Which of 11 crystals that contain indium has a formation energy of -0.2435 eV/atom, to within 0.0400 eV/atom? To answer this, candidates are calculated one after another with r2SCAN in VASP. The table below lists the mean nearest-neighbour distance of the candidates, taken from earlier calculations.

| candidate | mean nearest-neighbour distance (Å) |
|---|---|
| Mg2InCuS4 (I-42m) | 2.378 |
| In3Ag3PbSb (Pm) | 2.831 |
| ZnAl2In2CdO8 (Imm2) | 1.982 |
| Al2GaIn5Te8 (C2) | 2.773 |
| AlInSbP (Cm) | 2.534 |
| Ga2InN3 (C222) | 1.994 |
| GaIn7Sb8 (P-4m2) | 2.811 |
| GaIn3Sb4 (P-43m) | 2.745 |
| Ga4InP5 (Cm) | 2.375 |
| GaIn4Sb2As3 (Cm) | 2.621 |
| In2CuAsSe2 (I-4m2) | 2.530 |

In earlier results for crystals that contain indium, the crystals with a larger mean nearest-neighbour distance mostly also have a higher formation energy. The search makes use of this.

1. The first candidate is Ga2InN3, with a calculated formation energy of -0.4414 eV/atom.
2. The value is below the target. A larger mean nearest-neighbour distance is therefore sought, and Ga4InP5 (2.375 Å) is calculated next, giving -0.4770 eV/atom.
3. Against the expected tendency, Ga4InP5 gives a value further from the target. This shows that the mean nearest-neighbour distance alone does not determine the outcome, and the search proceeds. Since the result is too low, the search moves to a larger mean nearest-neighbour distance. The candidate In2CuAsSe2, whose mean nearest-neighbour distance is 2.530 Å, gives -0.4952 eV/atom.
4. Contrary to expectation, the result for In2CuAsSe2 moves away from the target. Since the mean nearest-neighbour distance does not account for everything, the search is continued. As the result falls short of the target, the next candidate should have a larger mean nearest-neighbour distance. GaIn4Sb2As3, at 2.621 Å, is chosen and yields -0.3064 eV/atom.
5. According to a linear estimate based on the last two results, the target corresponds to a mean nearest-neighbour distance of about 2.651 Å. GaIn3Sb4, at 2.745 Å, is the closest candidate remaining and gives -0.2278 eV/atom.

This result matches the target within the tolerance, so the crystal is the one being looked for. The search required five runs.